# Which share of Ga replaced by Al gives the wanted volume per atom for GaAgO2 (R-3m)

The volume per atom of GaAgO2 (R-3m) should come to 12.03 Å³, within 0.05 Å³. The question is which share of Ga replaced by Al achieves this. Runs with WC in SIESTA are used to find out. The search is limited to 0, 25, 50, 75 and 100 %. Runs cannot be made at any other setting.

First run: at 100 %, the value is 11.12 Å³. The first run used the setting at one end of the range. Its value was too low. Only settings on one side remain. The next run uses 75 %. It gives 11.38 Å³. The value moved toward the target but stopped short. So the next run goes further, to 50 %. The result is 11.63 Å³.

The last two runs define a straight line. It meets the target near 10 %. The run is made at 0 %, the nearest setting, and gives 12.14 Å³. The target falls between the values at 0 % and 50 %. The next run goes in between, at 25 %. The result is 11.89 Å³. No available setting reaches 12.03 Å³ within the tolerance. The target lies between the results of 0 % and 25 %, which are neighbours. Of these, 0 % is closer, at 12.14 Å³. The line joining the two results meets the target at about 11 %.